We look for the biaxial strain in the (100) plane that gives BiSbTe2Se (C2/m) a minimum direct gap of 0.34 eV, to within 0.01 eV. Each run is an r2SCAN+D3(BJ) calculation in VASP. We may pick from -0.8, 0, +0.8 and +1.6 %. No other setting can be run.

We start at 0 %. The result is 0.30 eV. The result is too low. One run says nothing about direction. So +1.6 % is tried. The result is 0.16 eV. A straight line through the last two runs reaches the target near -0.46 %. The closest available setting is -0.8 %. It gives 0.36 eV. The search ends without a match. Settings -0.8 % and 0 % are neighbours, and 0.34 eV falls between their results. Both miss the tolerance. Of the two, -0.8 % comes closest at 0.36 eV. Linear interpolation puts the target near -0.53 %.

The next table collects the runs described above. Their order is the order in which they were made.

```
strain (%)  minimum direct gap (eV)
0                              0.30
1.6                            0.16
-0.8                           0.36
```